The task is to find which of 12 crystals that contain aluminium has a formation energy of −0.469 eV/atom, within 0.060 eV/atom. For this, the formation energy of one candidate after another is calculated with r2SCAN, using VASP. Before the search is started, the known values of mean nearest-neighbour distance for the candidates are listed, taken from earlier calculations.

| candidate | structure | mean nearest-neighbour distance (Å) |
|---|---|---|
| YSc3AlN5 | Cm | 2.17 |
| AlGa3InAsP4 | Cm | 2.39 |
| LaAl2GaSb4 | Cm | 2.71 |
| AlFe2Co4Ge | P4/nmm | 2.45 |
| Al3Cu | Cmmm | 2.72 |
| AlGa3TlSb5 | R3m | 2.68 |
| Hf3NbAl12 | Im-3m | 2.85 |
| Nb6AlSn | Pm-3 | 2.63 |
| Al2GaIn3Sb4As2 | C2 | 2.75 |
| NaAlPt3 | P6/mmm | 2.60 |
| Al2CO | P-4m2 | 1.92 |
| Al5GaSb2As4 | Cm | 2.49 |

In earlier results for crystals that contain aluminium, crystals with a larger mean nearest-neighbour distance mostly showed a higher formation energy. Candidates are therefore picked with this trend in mind.

The calculation is first made for Al2GaIn3Sb4As2, giving 0.028 eV/atom. This result is too high, so a crystal with a smaller mean nearest-neighbour distance is chosen next: Al5GaSb2As4, whose mean nearest-neighbour distance is 2.49 Å. It gives −0.466 eV/atom. The target, −0.469 eV/atom, is met within the tolerance, so the search ends with this crystal after two runs.